The question was which of 9 crystals of space group I-4m2 had a shear modulus of 58.59 GPa, within 3.00 GPa. It was answered by SevenNet-0 calculations in SevenNet, one candidate after another. Values of the formation energy were available from earlier calculations for all candidates. They are collected in the table below.

| candidate | formation energy (eV/atom) |
|---|---|
| TiMoC | -0.6371 |
| Hf2SiGeO8 | -2.9197 |
| In2CuPSe2 | -0.3803 |
| Hg3Se2S | -0.1794 |
| InAgAu2 | -0.1375 |
| Zr2SiGeO8 | -2.8131 |
| Ti2SiGeO8 | -2.5001 |
| GaIn4Bi3As2 | -0.0600 |
| Ga5SbP4 | -0.3424 |

Among crystals of space group I-4m2, a higher formation energy mostly went with a lower shear modulus in earlier results, and the search made use of this.

TiMoC was taken as the first candidate. Its shear modulus was 97.26 GPa. The value exceeded the target, so the search moved to a higher formation energy, taking GaIn4Bi3As2 (-0.0600 eV/atom). It gave 11.20 GPa. From the last two results, a straight line pointed to a formation energy of about -0.3778 eV/atom. The remaining crystal closest to this was In2CuPSe2, with -0.3803 eV/atom. Its result was 21.00 GPa. No crystal was found. Over three runs, the computed values, together with the search rule, narrowed the expected formation energy to the range from -0.6371 eV/atom to -0.3803 eV/atom. No untried candidate lay in this range. The closest computed value was 21.00 GPa, for In2CuPSe2.